Here we search among crystals. There are 11 crystals of space group C2/m that contain oxygen to choose from. We want an effective hole mass of 1.7 mₑ (within 0.1 mₑ). Each calculation uses the unnamed code with r2SCAN and covers one candidate.

Earlier calculations give the band gap of each candidate. They are listed below.

```
candidate	band gap (eV)
SrCa4O5	4.1
LuYO3	4.7
ZrSiGe2O8	3.0
Al2O3	5.6
Cs2CuAgO2	1.4
Ca2MgHg3O6	2.7
Mg2CdHg3O6	1.8
GeSn3O8	1.8
K2WO4	5.2
NaAu7O4	0.9
HfCd2SnO6	2.4
```

We can use a trend seen in crystals of space group C2/m that contain oxygen. Those with a larger band gap mostly have a larger effective hole mass. First up: K2WO4. We get an effective hole mass of 3.1 mₑ. Too high, so the next pick has a smaller band gap. That is ZrSiGe2O8, at 3.0 eV, and it comes out at 1.6 mₑ. That is our crystal. In total we made two runs.